Among 16 crystals that contain oxygen, we want one with a band gap of 2.24 eV, accepting a deviation of up to 0.20 eV. The candidates are run one by one with DD-r2SCANH in the unnamed plane-wave code. We did not relax the structures with the same method. They had been relaxed with r2SCAN before these calculations. For each candidate we already know the mean atomic mass, as shown below.

| candidate | structure | mean atomic mass (u) |
|---|---|---|
| Ca2SnO4 | Pbam | 38 |
| Ba2HfTiO6 | Fm-3m | 60 |
| Sr4TiSnO8 | C2/m | 46 |
| BaZrO3 | I4/mcm | 55 |
| BaSrAgSbO6 | I-4 | 55 |
| BiVO4 | I4_1/amd | 54 |
| Sr2TiO4 | I4/mmm | 41 |
| Hf3TiO8 | Immm | 59 |
| Ge3Se4O2 | P1 | 63 |
| Mg2SnO4 | Pbam | 33 |
| MgSiO3 | Cmcm | 20 |
| La2YCu3O6 | C2/m | 54 |
| ZnSnO3 | R3c | 46 |
| Ba3TiSn2O9 | P-3m1 | 56 |
| LuBiO4 | C2/c | 75 |
| Mg2GeSnO6 | C2/m | 34 |

Within crystals that contain oxygen, earlier results link a higher mean atomic mass to a smaller band gap in most cases. This relation shapes the choice of candidates. The search begins with Sr2TiO4, with a band gap of 4.30 eV. Since the value is too high, we picked Hf3TiO8, which has a higher mean atomic mass of 59 u. The result is 4.87 eV. The result for Hf3TiO8 moved away from the target, against the rule of thumb, so the mean atomic mass is not all that counts. Since the value is too high, we picked LuBiO4, which has a higher mean atomic mass of 75 u. The result is 2.35 eV. That matches the target of 2.24 eV within the tolerance, and the search ends after three runs.